Screening of crystals of space group C2/m for a target maximum zone-centre phonon frequency without LO shift

The search concerned 10 crystals of space group C2/m. A maximum zone-centre phonon frequency without LO shift of 276.35 cm⁻¹, with a tolerance of 20.00 cm⁻¹, was to be found, and the candidates were calculated one at a time at the PBEsol level with GPAW.

The candidates are listed below together with their volume per atom, taken from earlier calculations.

| candidate | volume per atom (Å³) |
|---|---|
| SrCa3O4 | 14.45 |
| HfNb2MoC4 | 11.04 |
| Cs3I2Br | 43.47 |
| Sr2PtSeO6 | 14.80 |
| SiGe2 | 21.92 |
| TaAsP | 16.74 |
| Na2ZnSnO4 | 11.43 |
| Ca2BiSbO6 | 13.86 |
| NaLiS2 | 18.29 |
| Pb6SeS5 | 26.05 |

For crystals of space group C2/m, it was found earlier that the maximum zone-centre phonon frequency without LO shift is mostly lower where the volume per atom is larger. This trend is used in selecting candidates.

1. The calculations began with Ca2BiSbO6, whose maximum zone-centre phonon frequency without LO shift came out as 657.96 cm⁻¹.
2. A result above the target was obtained, so Pb6SeS5 was selected, having a larger volume per atom of 26.05 Å³. The calculation gave 219.69 cm⁻¹.
3. Drawing a straight line through the previous two results pointed to a volume per atom of about 24.47 Å³. Among those left, SiGe2 (21.92 Å³) was closest. Its result was 461.75 cm⁻¹.

The search was ended without a match. From the results obtained so far and the rule by which the search was guided, the volume per atom of the wanted crystal is expected to lie between 21.92 Å³ and 26.05 Å³, but none of the untried candidates falls in that interval. The closest result was obtained for Pb6SeS5, with 219.69 cm⁻¹.